Which of the crystals of space group P3m1 that contain nitrogen has the wanted elastic constant C33

The question is which of 13 crystals of space group P3m1 that contain nitrogen has an elastic constant C33 of 158.17 GPa, within 20.00 GPa. The elastic constant C33 is calculated with PBEsol in the unnamed plane-wave code, one candidate at a time.

Earlier calculations already give the formation energy of every candidate. They are listed below.

| candidate | formation energy (eV/atom) |
|---|---|
| AlIn3As3N | -0.05 |
| Hf2TiC2N | -1.29 |
| ZrTaNb2N4 | -1.44 |
| AlMoN2 | -0.70 |
| VWCN | -0.69 |
| InSbAsN | 0.33 |
| ZrWN | -0.76 |
| MgGePN | -0.42 |
| Ga2AsN | -0.11 |
| HfNbW2N4 | -0.80 |
| MgTiN2 | -1.29 |
| HfWN | -0.78 |
| TiWN | -0.91 |

For crystals of space group P3m1 that contain nitrogen, earlier results show a lower elastic constant C33 mostly in those with a higher formation energy. The search follows this.

1. First candidate: ZrTaNb2N4, giving 651.65 GPa.
2. That is too high, so the next candidate has a higher formation energy: MgGePN, at -0.42 eV/atom. It gives 155.01 GPa.

This is the crystal I was looking for, so the search ends here.